Calculations with WC in ABINIT 10.8.3, made for one candidate at a time, are to find which of 9 crystals that contain germanium has a density of states near the Fermi level of 0.24 states/eV per atom, within 0.01 states/eV per atom. Relaxation of the crystal structures had been done with r2SCAN before the present calculations.

The mean atomic mass of each candidate is already known and is listed below.

| candidate | structure | mean atomic mass (u) |
|---|---|---|
| Si2GeC | P3m1 | 35.2 |
| WGeO4 | P4/mmm | 53.4 |
| MgIr2Ge | Heusler | 120.3 |
| GeSb2Te2Se2 | R-3m | 104.2 |
| GeBi2Te2Se2 | R-3m | 129.1 |
| Si7GeSn2 | R3m | 50.7 |
| Si3Ge2SnC2 | Cm | 46.5 |
| GeS | NiAs type | 52.3 |
| GePb7 | P-43m | 190.4 |

Among crystals that contain germanium, a higher mean atomic mass has mostly gone together with a higher density of states near the Fermi level in earlier results, and the choice of candidates follows this trend. The search starts with Si2GeC, which gives 0.22 states/eV per atom. To raise the value, a crystal with a higher mean atomic mass is needed. Si3Ge2SnC2, with 46.5 u, gives 0.24 states/eV per atom. This crystal is therefore the one sought, and the search ends.